This section searches for the biaxial strain in the (001) plane that brings the band gap of MoO3 (P2_1/c) to 1.391 eV, within 0.010 eV. All runs use PBEsol in VASP. Only the settings -1, -0.5, 0, +0.5 and +1 % are open to us for calculations.

We begin with a run at 0 %, which gives 1.335 eV. The result falls short of the target. To find the direction, we need a second run, and at -1 % it gives 1.451 eV. A straight line through the last two runs reaches the target at about -0.48 %. The nearest available setting is -0.5 %, which gives 1.397 eV. This meets the target of 1.391 eV within the tolerance, and the search finishes after three runs.